## Determination of the pressure at which TiN (rock salt) attains a prescribed density

The task is to find the pressure at which the density of TiN (rock salt) reaches 5.64 g/cm³, within 0.01 g/cm³. This is answered by calculations with PBEsol in the unnamed code. A run may be performed at each of the settings 0, 1.5, 3, 4.5 and 6 GPa, but at no other setting.

Starting at 0 GPa, the calculation gives 5.53 g/cm³. It is known that pressure raises the density. As the value so far is too low, the next setting lies on the side this indicates, and the run at 1.5 GPa gives 5.56 g/cm³.

Drawing a straight line through the last two points puts the target near 5.5 GPa. The next run is therefore made at 6 GPa, the nearest available setting, and gives 5.64 g/cm³. This lies within the tolerance of the target value, and no further runs are needed.